The question here is at which biaxial strain in the (001) plane the effective hole mass of Hf2TiSiO8 (Cmm2) reaches 2.06 mₑ, within 0.01 mₑ. It is answered with PBEsol calculations in VASP. For this question the available runs cover -3, -2, -1 and 0 % only.

Starting at 0 %, the calculation gives 2.27 mₑ. Too high at the extreme setting, so the next run moves inward. At -2 % the result is 2.08 mₑ. The direction is right but the distance too short. At -3 %, further along, the value comes out at 2.06 mₑ. This meets the target of 2.06 mₑ within the tolerance, and the search is complete.

For reference, every run mentioned so far appears below, in the sequence in which it was performed.

| strain (%) | hole mass (mₑ) |
|---|---|
| 0 | 2.27 |
| -2 | 2.08 |
| -3 | 2.06 |